### Minimum direct gap of MgZnO2 (C2/m) as a function of strain along [100] under uniaxial stress

The question is which strain along [100] under uniaxial stress gives MgZnO2 (C2/m) a minimum direct gap of 2.447 eV, allowing 0.004 eV. It is settled by PBE+D3 calculations in CP2K. The crystal structures had been relaxed with PBEsol before these calculations. Calculations are available only at the following settings: -3.6, -2.4, -1.2 and 0 %.

Starting at 0 % yields 2.361 eV. Too low a value at the very first setting, which lies at one end of the range, leaves settings on one side only. Of these, -2.4 % is tried next and gives 2.423 eV. On a straight line through the previous two results the target falls at about -3.3 %. Running at -3.6 %, the nearest setting, gives 2.449 eV. The search is complete after three runs, since the result lies within the tolerance.